Which of 11 crystals of space group C2 has a density of 4.3 g/cm³, within 0.1 g/cm³? To answer this, candidates are calculated one after another using rev-vdW-DF2 in VASP.

The table below lists the known mean atomic mass of each candidate.

| candidate | mean atomic mass (u) |
|---|---|
| PtSnP2Se6 | 85 |
| FeCoP2S6 | 37 |
| CrAgP2Se6 | 70 |
| Se2S | 63 |
| FeNiP2S6 | 37 |
| TiNiP2Se6 | 64 |
| SeS2 | 48 |
| NiSiP2Se6 | 62 |
| NiSnP2Se6 | 71 |
| NiGeP2Se6 | 67 |
| VCuP2Se6 | 65 |

In earlier work on crystals of space group C2, those with a higher mean atomic mass were mostly found to have a higher density. Candidates are picked with this in mind. A first calculation, for NiGeP2Se6, returns 4.8 g/cm³. Since the result is above the target, Se2S is chosen next for its lower mean atomic mass of 63 u. Its result is 4.3 g/cm³. This meets the target of 4.3 g/cm³ to within tolerance, and the search among the crystals ends.